Among 12 crystals that contain lead, find one with a shear modulus of 58 GPa (tolerance 3 GPa). Calculations: SevenNet-l3i5 in SevenNet, one candidate per run. The formation energy of every candidate is already known from previous calculations:

| candidate | formation energy (eV/atom) |
|---|---|
| Ti2SnPb3O9 (P4mm) | −2.0057 |
| TaPb2BiS6 (C2/m) | −0.5601 |
| Fe3SnPb (R-3m) | 0.0486 |
| PbS (rock salt) | −0.5448 |
| CdAg2Pb (Pmm2) | 0.0368 |
| BaSrPb2O6 (P4/mmm) | −1.6471 |
| Ba2GePbO6 (P4/mmm) | −1.8778 |
| CdPtPb (P-43m) | −0.2116 |
| Ba3HfPb2O9 (P4/mmm) | −2.2475 |
| SrZr2PbO6 (Pmm2) | −2.8146 |
| KPbBr3 (cubic perovskite) | −1.2930 |
| AlGaPbO4 (Cc) | −2.0811 |

Among crystals that contain lead, those with a higher formation energy have mostly had a lower shear modulus in earlier results. That guides which candidate to try. I started with Ba2GePbO6. Its shear modulus comes out as 73 GPa. Above the target. A higher formation energy is tried with KPbBr3 (−1.2930 eV/atom), which gives 7 GPa. Joining the last two results by a straight line, the target falls at a formation energy of about −1.7449 eV/atom. Next is BaSrPb2O6, at −1.6471 eV/atom: 56 GPa. So this one matches 58 GPa, and the search ends here.